**Which of the crystals that contain nickel reaches a given density**

This section searches 12 crystals that contain nickel for a density of 11.40 g/cm³ within 0.20 g/cm³. Each candidate is calculated in turn with r2SCAN+SOC in the unnamed plane-wave code.

The mean atomic mass of each candidate is already known and appears in the following table.

```
candidate,structure,mean atomic mass (u)
BaZn2Ni,R3m,81.70
NiBi,NiAs type,133.84
Ni3Sb,P6_3/mmc,74.46
In2Ni3Au,P6/mmm,100.45
In2Ni3Sn,P6/mmm,87.40
SrNi2Ge2,I4/mmm,70.05
BaNiIr2,R3m,145.12
Zr2Ni,I4/mcm,80.38
NiPdSi2,Pmc2_1,55.32
NiSe2,Pnnm,72.21
AlNi,P2_13,42.84
Ni3Si,P6_3/mmc,51.04
```

Earlier results establish a rule that holds for crystals that contain nickel: the mean atomic mass and the density mostly rise together. This rule steers the search.

Our first calculation, for AlNi, gives a density of 5.93 g/cm³. We continue with NiBi, whose mean atomic mass is higher at 133.84 u, because the last result is too low. This yields 11.53 g/cm³. The value lies within the tolerance, so this is the crystal in question and no further candidates need checking.